A crystal is sought among 10 crystals that contain tin whose elastic constant C44 lies within 2.00 GPa of 39.05 GPa. The candidates are calculated in turn with PET-OMAD-S, run in UPET.

Earlier calculations have already determined the volume per atom of each candidate. These values are listed here.

```
candidate	volume per atom (Å³)
SnSF2 (P4/mmm)	20.90
CsSnBrCl2 (P4/mmm)	34.95
LiMgSn (half-Heusler)	21.47
YAgSn (P-62m)	22.67
SnPbSeS (P3m1)	26.56
SnSO (P2_13)	15.58
Sr3SnO (Pm-3m)	26.39
Ge4SnPb4C (R3m)	28.28
Pt6Si2Sn (P-62m)	15.44
ZrNiSn (half-Heusler)	18.62
```

For crystals that contain tin, earlier results suggest that a larger volume per atom usually comes with a lower elastic constant C44, so the choice follows that trend. We start with Pt6Si2Sn, which gives 74.76 GPa. The last value is too high. Choosing a larger volume per atom leads to SnPbSeS, with a volume per atom of 26.56 Å³, which gives 30.46 GPa. The last two points, taken on a straight line, give about 24.40 Å³ as the volume per atom for the target. The nearest remaining crystal is YAgSn, at 22.67 Å³, and it yields 54.52 GPa. A straight line through the last two results puts the target at a volume per atom of about 25.17 Å³. Of the remaining candidates, Sr3SnO comes nearest (26.39 Å³) and gives 39.49 GPa. Its result lies within the tolerance, so this is the crystal that was looked for.